Among crystals that contain molybdenum, one crystal with the wanted Young's modulus

Which of 14 crystals that contain molybdenum has a Young's modulus of 433 GPa, within 10 GPa? The Young's modulus is calculated with PET-OMAD-S in UPET 0.3.1, one candidate at a time. For each candidate, previous calculations provide the formation energy, as shown below.

```
candidate,formation energy (eV/atom)
W3MoSi5Ge3 (P4mm),-0.32
AlMo3C2 (P6_3/mmc),-0.13
TaMoN2 (Pmma),-0.86
WMoN2 (P-3m1),-0.51
AgPtMo2 (Pmm2),0.11
HfTa2MoC4 (Pmm2),-0.59
AgMo3 (Cu3Au type),0.42
Nb3AlPtMo3 (R3),-0.29
Zr3MoC4 (C2/m),-0.73
NbMoN2 (P6_3/mmc),-0.93
TaW6Mo (P2/m),-0.03
Ti2WMoSi4 (Pmm2),-0.42
TiTaAl5Mo (P4/mmm),-0.25
NbWMo2 (P2/m),-0.05
```

Earlier results for crystals that contain molybdenum show that those with a higher formation energy mostly have a lower Young's modulus. This guides the choice of candidates.

Starting with NbMoN2, the result is 519 GPa. Since the result is too high, HfTa2MoC4 is chosen next for its higher formation energy of -0.59 eV/atom. The result is 380 GPa. The last two results, joined by a straight line, point to a formation energy near -0.72 eV/atom. The closest remaining candidate, Zr3MoC4 (-0.73 eV/atom), gives 376 GPa. The result for Zr3MoC4 moved away from the target, contrary to the rule of thumb. The formation energy therefore does not decide the matter alone. The search continues. Since the result is too low, TaMoN2 is chosen next for its lower formation energy of -0.86 eV/atom. The result is 428 GPa. The crystal therefore meets the requirement, and the search stops after four runs.